## Selecting from crystals with the cubic Laves structure by longitudinal speed of sound

Among 12 crystals with the cubic Laves structure, we seek one whose longitudinal speed of sound is 4.64 km/s, to within 0.08 km/s. Runs in UPET 0.3.1 with PET-OMat-S give the longitudinal speed of sound candidate by candidate.

The mean atomic mass of every candidate is already known:

| candidate | mean atomic mass (u) |
|---|---|
| ZrNb2 | 92.3 |
| LaAl2 | 64.3 |
| ZrCd2 | 105.3 |
| CsBi2 | 183.6 |
| LuAl2 | 76.3 |
| HfZn2 | 103.1 |
| TiZn2 | 59.5 |
| BaAl2 | 63.8 |
| CaAl2 | 31.3 |
| TaCo2 | 99.6 |
| NbCo2 | 70.3 |
| TaNb2 | 122.3 |

In crystals with the cubic Laves structure, a higher mean atomic mass usually comes with a lower longitudinal speed of sound, according to earlier results. The search relies on this. We start with LuAl2. Its longitudinal speed of sound comes out as 5.05 km/s. Since the value is too high, we choose ZrNb2, whose mean atomic mass is higher at 92.3 u. Its result is 4.59 km/s. This crystal meets the target of 4.64 km/s. The search ends after two runs.